Target: a lattice parameter c of 5.63 Å ± 0.01 Å for Ga4BiAs3 (Pmm2). Parameter varied: pressure. Method: PBEsol, VASP. Calculations can be carried out at the following settings only: 0, 2, 4, 6 and 8 GPa.

The first run is made at 0 GPa and gives 5.83 Å. At this stage the result is too high, and pressure usually shortens the lattice parameters. Setting 4 GPa is therefore run next. It gives 5.72 Å. Drawing a straight line through the two latest results puts the target near 7.3 GPa, so the next run is at 8 GPa. It gives 5.63 Å. That lies within the tolerance, and no further runs are needed.